## Biaxial strain in the (100) plane as a control on the volume per atom of ZrPtS4 (P2/m)

The aim here is to find the biaxial strain in the (100) plane at which ZrPtS4 (P2/m) attains a volume per atom of 20.782 Å³, to within 0.040 Å³. The volume per atom is computed with PET-MAD-S 1.6+D3(BJ) in UPET 0.3.1. No settings other than -3, -2, -1 and 0 % were considered in the runs.

A first calculation at −3 % gives a value of 20.061 Å³.

The current value is too low, and the physics offers a clear guide here: stretching a crystal usually gives it more volume. Following this, the search turns to −1 %, where the value is 20.525 Å³.

From a linear estimate based on the last two runs, the target should lie near +0.1 %. A run at the nearest available setting, 0 %, gives 20.765 Å³.

The value falls within the tolerance, and the search stops here, having used three runs.